Finding the share of Sn replaced by Ti that gives AuSn (NiAs type) the wanted lattice parameter c

We look for the share of Sn replaced by Ti at which AuSn (NiAs type) has a lattice parameter c of 5.591 Å, within 0.003 Å, and run PET-OMat-S calculations in UPET to find it. The workflow accepts only 0, 6.25, 12.5 and 25 % as settings, so the answer has to come from this list.

At 12.5 %, the first calculation yields 5.559 Å.

This is too low, and one run does not show which way to go, so we try 25 % next. It gives 5.527 Å.

That step takes us away from the target, so we go the other way, to 6.25 %, and obtain 5.578 Å.

Fitting a straight line to the last two runs puts the target near 1.5 %. We take 0 %, the closest setting, which yields 5.591 Å.

That hits the target. The search ends at 0 % with 5.591 Å, after four runs.